Our target is a mean nearest-neighbour distance of 2.528 Å for GaInSbP (Pmm2), within 0.002 Å. We vary the biaxial strain in the (100) plane and calculate each setting with SevenNet-l3i5+D3(BJ) in SevenNet 0.13.0. We restrict the search to -2.4, -1.2, 0, +1.2 and +2.4 %, since the setup allows runs at these settings only.

The first result is 2.517 Å, at 0 %. The current value is too low, and stretching a crystal usually moves its atoms apart. The next run therefore uses +2.4 % and returns 2.537 Å. A straight line through the last two runs reaches the target at about +1.3 %. The nearest available setting is +1.2 %, and it gives 2.527 Å. The value is close enough to 2.528 Å, so no further runs follow.